**Tuning the maximum zone-centre phonon frequency without LO shift of SiC (zinc blende) through the pressure**

At which pressure does the maximum zone-centre phonon frequency without LO shift of SiC (zinc blende) reach 812.62 cm⁻¹, within 3.00 cm⁻¹? Calculations with PBE in SIESTA should answer this. The choice is limited to 0, 5, 10 and 15 GPa. Settings in between can't be run.

The first run, at 0 GPa, gives 797.98 cm⁻¹.
We started at the end of the range, and the result came out too low. That leaves settings on one side only. Next is 5 GPa, which gives 812.57 cm⁻¹.
Close enough to the target of 812.62 cm⁻¹. The search ends after two runs.